We look among 15 films that contain cobalt for one with a density of states near the Fermi level of 1.273 states/eV per atom, within 0.030 states/eV per atom. Each candidate is calculated separately with PBEsol in Quantum ESPRESSO 7.5.

The table below lists the mean nearest-neighbour distance for each candidate, taken from earlier calculations.

| candidate | crystal structure | film | mean nearest-neighbour distance (Å) |
|---|---|---|---|
| CdCoAs(100) | P4/nmm | 4.0 Å | 2.41 |
| FeCoNi(010) | Imm2 | 7.0 Å | 2.43 |
| CoNiCu(11-20) | P3m1 | 3.7 Å | 2.33 |
| ZnCoAsBr(11-20) | R3m | 5.3 Å | 2.31 |
| AlCoCuW(110) | P4mm | 5.9 Å | 2.42 |
| TiCoSi(010) | Pnma | 7.3 Å | 2.31 |
| LiCoAs(001) | P4/nmm | 18.2 Å | 2.44 |
| V2CoSe4(010) | C2/m | 5.0 Å | 2.32 |
| FeCoB(110) | Fmmm | 3.5 Å | 1.96 |
| FeCoB2(010) | Pmc2_1 | 3.9 Å | 1.86 |
| MnCoSi(001) | Pnma | 10.2 Å | 2.30 |
| CoPtSi4(11-20) | R-3m | 5.8 Å | 2.29 |
| CoPd(001) | C2/m | 8.7 Å | 2.49 |
| CoRu3(100) | Imm2 | 8.0 Å | 2.48 |
| CoNiSi2Ge2(11-20) | R3m | 5.8 Å | 2.34 |

Among films that contain cobalt, a larger mean nearest-neighbour distance has so far mostly gone with a higher density of states near the Fermi level. This guides the choice of the next candidate.

The first candidate is LiCoAs(001), and its density of states near the Fermi level comes out as 0.752 states/eV per atom. With the value too low, the next choice is CoPd(001), which has a larger mean nearest-neighbour distance of 2.49 Å and gives 1.292 states/eV per atom. This is the crystal that meets the target of 1.273 states/eV per atom, so the search is complete.